## Finding the pressure that gives Na2Au2TeSe (P4mm) the volume per atom we want

We run the unnamed code with r2SCAN on Na2Au2TeSe (P4mm) and change the pressure until the volume per atom lands on 22.83 Å³, within 0.05 Å³. The runs are limited to 0, 0.5, 1 and 1.5 GPa, and nothing in between.

At 0 GPa, our first calculation gives 23.30 Å³. Right now we are too high. Here the physics helps: pressure lowers the volume per atom. That points us to 1 GPa, which gives 22.73 Å³. The target falls between what we get at 0 GPa and at 1 GPa. We try 0.5 GPa, in between, and it gives 23.00 Å³. The results for the neighbouring settings 0.5 GPa and 1 GPa straddle 22.83 Å³, but neither comes within the tolerance. 1 GPa is the closer of the two and gives 22.73 Å³. Joining the two results with a straight line, we reach 22.83 Å³ at about 0.81 GPa.